Search of crystals of space group Pmn2_1 for a wanted transverse speed of sound

Which of these 13 crystals of space group Pmn2_1 has a transverse speed of sound of 3.24 km/s, give or take 0.07 km/s? One candidate at a time, MACE-MPA-0 calculations in MACE answer that. Based on earlier calculations, the candidates have the following volume per atom:

| candidate | volume per atom (Å³) |
|---|---|
| NiPdSi2 | 13.48 |
| InBAsP | 19.61 |
| ZrPtSi2 | 15.72 |
| MnCo2WP2 | 11.58 |
| CuAgSb2Se4 | 26.38 |
| RuTeSe | 21.14 |
| NiCuAuSn | 15.46 |
| In2SeS | 27.03 |
| MgBi2O6 | 14.03 |
| FeTeSe | 18.66 |
| Ti2PdPtSi2 | 14.94 |
| MoSiGe | 15.11 |
| HfCo2MoSi2 | 13.31 |

To pick the next candidate, it helps that earlier results for crystals of space group Pmn2_1 show the transverse speed of sound mostly falling as the volume per atom rises: a larger volume per atom tends to mean a lower transverse speed of sound.

1. First up is CuAgSb2Se4, which gives 1.47 km/s.
2. That is too low, so a crystal with a smaller volume per atom comes next: NiCuAuSn, whose volume per atom is 15.46 Å³. It gives 1.54 km/s.
3. With the last result too low, MnCo2WP2 follows (volume per atom 11.58 Å³, which is smaller), and it gives 3.18 km/s.

Close enough: this is the crystal that was wanted.